The goal is the biaxial strain in the (0001) plane that brings the Fermi velocity of MgSiAsP (R3m) to 3.107 ×10⁵ m/s, within 0.060 ×10⁵ m/s. We calculate with PBE+D3(BJ) in CP2K 2026.2. For this question, the data set offers runs at -3, 0, +1.5 and +3 % and nowhere else.

A first run at 0 % returns 3.396 ×10⁵ m/s. That is too high, and one run does not show which way to go, so a second run follows at +3 %. It gives 2.927 ×10⁵ m/s.

Drawing a straight line through the last two results, we expect the target at about +1.8 %. The run at +1.5 %, the nearest option, yields 3.114 ×10⁵ m/s. This value falls within the tolerance of the target, so the search ends here after three runs.